A target effective hole mass among crystals of space group P-43m

So here's the problem: of 14 crystals of space group P-43m, which one has an effective hole mass of 0.30 mₑ, to within 0.06 mₑ? We'll compute the effective hole mass one candidate at a time, with PBE in FLEUR. Just so it's clear, the relaxation of the structures was done earlier, with PBEsol.

So before starting, here is the minimum direct gap of each candidate, as found in earlier calculations.

```
candidate  minimum direct gap (eV)
ScB3N4                       3.580
Li3NbS4                      3.102
Cd4TeS3                      0.751
Li4SO                        3.043
Si5Sn3                       0.621
NaSrIn3P4                    0.415
Al4Sb3As                     0.953
Si3SnC4                      1.823
SrLiIn3P4                    0.492
InB3N4                       3.433
Zn4SeS3                      1.931
Al3BN4                       3.373
GaAl3N4                      3.439
Cd4SeS3                      0.974
```

The choice is guided by earlier results for crystals of space group P-43m, in which a larger minimum direct gap mostly came with a larger effective hole mass.

So we try Li3NbS4 first, and the effective hole mass is 2.05 mₑ. Too high. We go to a smaller minimum direct gap and take SrLiIn3P4, whose minimum direct gap is 0.492 eV. That gives 0.20 mₑ. The linear estimate says a minimum direct gap of about 0.633 eV. The best match left is Si5Sn3, with 0.621 eV, and it comes out at 0.16 mₑ. Against what the rule of thumb suggests, Si5Sn3 takes us further from the target, which shows the minimum direct gap isn't the whole story. Since that's too low, we look for a larger minimum direct gap. For Al4Sb3As the minimum direct gap is 0.953 eV, and the result is 0.18 mₑ. A straight line through the last two results puts the target at a minimum direct gap of about 2.945 eV. Of the crystals left, Li4SO comes nearest with 3.043 eV, and it gives 1.71 mₑ. Fitting a straight line through the last two results gives a minimum direct gap near 1.117 eV. We pick Cd4SeS3, at 0.974 eV, the nearest one left, and get 0.26 mₑ. Since the result is within the tolerance of the target value, this is the crystal we wanted.